At what biaxial strain in the (001) plane does the density of Al6Pt6W (Cm) equal 12.32 g/cm³ to within 0.02 g/cm³? This is determined by PBEsol calculations in VASP. Only the settings -3, -2, -1 and 0 % can be computed.

The search begins at 0 %, where the value obtained is 12.19 g/cm³.

The current result is too low, and stretching a crystal usually lowers its density. The search therefore moves to −2 %. Result: 12.44 g/cm³.

From the last two runs a linear estimate gives about −1.0 %, so the next run is at −1 %, the nearest setting to it. It returns 12.32 g/cm³.

The deviation from 12.32 g/cm³ is within the tolerance. The search is complete after three runs.

All runs described above are listed below in the order in which they were made.

| strain (%) | density (g/cm³) |
|---|---|
| 0 | 12.19 |
| −2 | 12.44 |
| −1 | 12.32 |